### Finding the strain along [001] under uniaxial stress that gives AlCuS2 (I-42d) a target transverse strain

At which strain along [001] under uniaxial stress does the transverse strain of AlCuS2 (I-42d) come to 0.43 %, within 0.08 %? To answer this, PBE calculations are run in GPAW at several settings. The set of settings for which runs can be carried out is fixed to -2, -1, +1 and +2 %.

The first run, at +2 %, gives -0.76 %.

Because a crystal that is stretched in one direction usually shrinks across it, and the value so far is too low, the workflow moves to +1 %. This run gives -0.39 %.

A linear estimate from the last two results places the target near -1.2 %. The next run is therefore at -1 %, the closest setting available, and it gives 0.39 %.

The search is complete after three runs, because this value is within the tolerance.

Each run mentioned above is summarised in the table that follows, in the order it was made.

| strain (%) | transverse strain (%) |
|---|---|
| 2 | -0.76 |
| 1 | -0.39 |
| -1 | 0.39 |